The aim is to find, among 11 crystals that contain tin, a crystal whose Debye temperature is 206.4 K within 10.0 K. Each candidate is calculated in turn with SevenNet-l3i5 in SevenNet.

The mean nearest-neighbour distance of each candidate is known from earlier calculations. The values are listed below.

| candidate | structure | mean nearest-neighbour distance (Å) |
|---|---|---|
| CsRbSnCl6 | F-43m | 2.757 |
| Ni2CuSn3 | R-3c | 2.536 |
| Ni3Sn2Sb | P6/mmm | 2.652 |
| NiSnO3 | R3c | 2.055 |
| SiSn3C4 | P-43m | 2.033 |
| SiGe2Sn | P-4m2 | 2.492 |
| InCuAgSn | Pmn2_1 | 2.725 |
| In2NiPdSn4 | P-3m1 | 2.716 |
| MgAg2SnS4 | Ama2 | 2.468 |
| Ba2SrSn3O9 | P-3m1 | 2.248 |
| CaSn2Pb | P4/mmm | 3.427 |

The choice of candidates is guided by earlier results for crystals that contain tin. In these, the Debye temperature is mostly lower when the mean nearest-neighbour distance is larger.

The first calculation, for In2NiPdSn4, gives 146.4 K. The result is below the target. A smaller mean nearest-neighbour distance is chosen next: Ni2CuSn3, with 2.536 Å, which gives 199.0 K. This value is within the tolerance. The search ends with this crystal, after two runs.